Calculations with PBE in the unnamed plane-wave code are used to find out at which pressure the lattice parameter c of InBSb2 (P3m1) equals 7.1844 Å, to within 0.0020 Å. Runs are available only at the following settings: 0, 1.5, 3 and 4.5 GPa.

The first run, at 1.5 GPa, gives 7.2011 Å. A result that is too high can be corrected with a known relation, namely that pressure usually shortens the lattice parameters. Following it, the search continues at 3 GPa, which gives 7.1842 Å. That is close enough to the target of 7.1844 Å, and the search stops after two runs. Interpolating the results gives about 2.98 GPa as the setting where exactly 7.1844 Å would be reached.